Adjusting pressure to reach a target lattice parameter a in ZnO (wurtzite)

The aim is to find the pressure that brings the lattice parameter a of ZnO (wurtzite) to 3.2228 Å, within a tolerance of 0.0040 Å. The calculations are carried out with PBE+D3 in CP2K. No settings other than 0, 4, 8 and 12 GPa could be computed in this series.

The first run, at 0 GPa, gave 3.2799 Å. Since the value so far is too high and pressure usually shortens the lattice parameters, the search continued with 4 GPa. This run gave 3.2484 Å. The last two results, joined by a straight line, indicate roughly 7.3 GPa. At 8 GPa, the closest setting, the result was 3.2203 Å. This result falls within the accepted tolerance around the target of 3.2228 Å. No further setting was tested.